For GaN (wurtzite), the strain along [1-100] under uniaxial stress is sought at which the uniaxial stress equals 5.643 GPa, within 0.600 GPa. Calculations with PBEsol, carried out in VASP 6.6.1, provide the answer. Only the settings -2, -1, +1 and +2 % are accessible to calculation.

A first calculation at −1 % yields −2.897 GPa. At this stage the result is too low. It is known that more stretching needs more tensile stress, and the search therefore moves to +2 %, where the value is 5.771 GPa. This result agrees with the target of 5.643 GPa within the tolerance, and the search ends after two runs.